**Finding a crystal with a set bulk modulus among crystals that contain indium**

The question is which of 14 crystals that contain indium reaches a bulk modulus of 170.15 GPa, within 5.00 GPa. We answer it by calculating one candidate after the other with MACE-MPA-0 in MACE 0.3.16.

Earlier calculations have already provided the formation energy for all candidates. They are collected in the following table.

```
candidate    structure  formation energy (eV/atom)
AlGaIn3Sb5          Cm                       -0.13
YScInN3           Pmmm                       -1.11
InBAsN             R3m                       -0.05
GaIn5SbAs5          Cm                       -0.23
In4Ag3          I4/mmm                        0.01
Y3Sc2In3O12         R3                       -2.93
InBAsN            P3m1                       -0.04
AlGa3In2N6          Cm                       -0.42
ScAlIn2O6           R3                       -2.52
Al2In3BiAs4        R3m                       -0.19
In3Pd8Sb         P-6m2                       -0.48
AlGaInAs3         Imm2                       -0.34
AlGa2InSe6          Cm                       -0.57
InCu2Au2Sb        I4mm                       -0.06
```

We let earlier results for crystals that contain indium guide the choice. In those, a higher formation energy mostly came with a lower bulk modulus.

The search opens with AlGaInAs3. Its bulk modulus is 62.12 GPa. The value lies below the target. Moving to a lower formation energy, we calculate ScAlIn2O6, whose formation energy is -2.52 eV/atom, and get 169.80 GPa. This is the crystal we were looking for, and the search ends here after two runs.